Looking for a target formation energy among crystals that contain beryllium

We are looking for a crystal among 12 crystals that contain beryllium with a formation energy of -1.058 eV/atom, give or take 0.100 eV/atom. Each candidate is calculated in turn with SevenNet-l3i5+D3(BJ) in SevenNet. We start from the mean nearest-neighbour distance of the candidates, which earlier calculations have already provided.

\begin{tabular}{lrr}
\hline
candidate & structure & mean nearest-neighbour distance (Å) \\
\hline
Be3Cd3Se5S & P3m1 & 2.33 \\
Zn2BeF6 & C222 & 1.72 \\
ScBe2N2Cl & P-6m2 & 1.91 \\
KBe2BO3F2 & R32 & 1.60 \\
BeF2 & P3\_121 & 1.56 \\
BeCd3Te2Se2 & P3m1 & 2.58 \\
ZnBe2F6 & C222 & 1.59 \\
Be2InN2Cl & P-6m2 & 1.95 \\
YBe2N2Cl & P-6m2 & 2.00 \\
LiBeN & P2\_1/c & 1.75 \\
KBe2BO3F2 & R-3c & 1.60 \\
LiBeP & P4/nmm & 2.32 \\
\hline
\end{tabular}

Earlier results for crystals that contain beryllium show that those with a larger mean nearest-neighbour distance mostly have a higher formation energy. We use that to pick the next candidate.

First up is Be2InN2Cl, with a formation energy of -0.501 eV/atom. That is too high, so we pick a crystal with a smaller mean nearest-neighbour distance next: LiBeN, whose mean nearest-neighbour distance is 1.75 Å. It gives -0.996 eV/atom. So this crystal matches within the tolerance, and the search stops here.